Finding the biaxial strain in the (0001) plane that gives LaCuO2 (R-3m) the wanted in-plane stress

Our question is this: which biaxial strain in the (0001) plane brings the in-plane stress of LaCuO2 (R-3m) to 2.070 GPa, to within 0.400 GPa? To find out, we run calculations with PBEsol+U in VASP. We can only run the calculations at the following settings: -2.4, -1.2, +1.2 and +2.4 %. Values in between are not available.

The calculation at -2.4 % comes first and gives -4.497 GPa.

Our result is too low, so we need to move the setting. We know that more stretching needs more tensile stress. That points us to +1.2 %, which gives 2.071 GPa.

That is close enough to the target of 2.070 GPa, so the search stops here after two runs.